### Locating the biaxial strain in the (001) plane at which Mn2ZnO4 (Imma) reached the desired density

Calculations with PBE in GPAW were made to find at which biaxial strain in the (001) plane the density of Mn2ZnO4 (Imma) would come to 5.251 g/cm³, with a tolerance of 0.004 g/cm³. No settings other than -1, -0.5, 0, +0.5 and +1 % could be used for the runs.

A first run was made at 0 %. It gave 5.208 g/cm³.

The current result was too low. As stretching a crystal usually lowers its density, the setting was moved to -1 %, where the value came out at 5.251 g/cm³.

With this value inside the tolerance, the search was complete after two runs.